For Pb2SeS (R-3m), the biaxial strain in the (0001) plane is changed until the band gap comes to 0.56 eV, within 0.02 eV. Method: HSE06. Program: VASP. The crystal structures come from an earlier relaxation with PBEsol. Runs are available only at 0, +1.5, +3 and +4.5 %.

The search starts at 0 %. The result is 0.70 eV. First run: extreme setting, value too high. Remaining settings lie on one side. Run at +3 % gives 0.41 eV. A straight line through the last two runs reaches the target at about +1.4 %. The nearest setting available is +1.5 %. It gives 0.55 eV. This meets the target of 0.56 eV. No further runs.